Among 12 crystals that contain magnesium, one is to be found whose volume per atom equals 13.2 Å³ within a tolerance of 0.7 Å³. The candidates are calculated one after another, with LDA in CP2K.

Below, each candidate is listed together with its known mean atomic mass.

```
candidate,structure,mean atomic mass (u)
CaMgHN,I4_1md,19.85
Mg2Sb,antifluorite,56.79
MgTiGe2Te5,P3m1,95.05
RbMgF3,cubic perovskite,33.35
MgCd2S3,P3m1,57.55
MgSiSb2,Pna2_1,73.98
MgSn5O6,P4mm,59.49
KMgP,P4/nmm,31.46
MgSiAsP,R3m,39.57
MgZn3Se4,P3m1,67.04
MgPbSeS,Pmm2,85.63
Mg5Se4S,R3m,46.95
```

Earlier results for crystals that contain magnesium show that those with a higher mean atomic mass mostly have a larger volume per atom. This is used to guide the choice of the next candidate. For KMgP, taken first, the volume per atom comes out as 23.9 Å³. The value lies above the target. A candidate with a lower mean atomic mass is therefore needed, and CaMgHN, with 19.85 u, is calculated, giving 12.9 Å³. This crystal is therefore the one sought, and the search is ended.